Which strain along [010] under uniaxial stress gives ZnSnAsP (Pmm2) a transverse strain of 0.23 %, to within 0.02 %? This is determined by calculations with PBE in VASP 6.6.1. No settings other than -1, -0.5, +0.5 and +1 % can be run.

Run 1, at +1 %: -0.25 %.

The result so far is too low, and a crystal that is stretched in one direction usually shrinks across it. This points to +0.5 %. Result: -0.12 %.

A straight line through the last two runs reaches the target at about -0.85 %. The nearest available setting is -1 %, which gives 0.24 %.

That meets the target of 0.23 %. Search complete.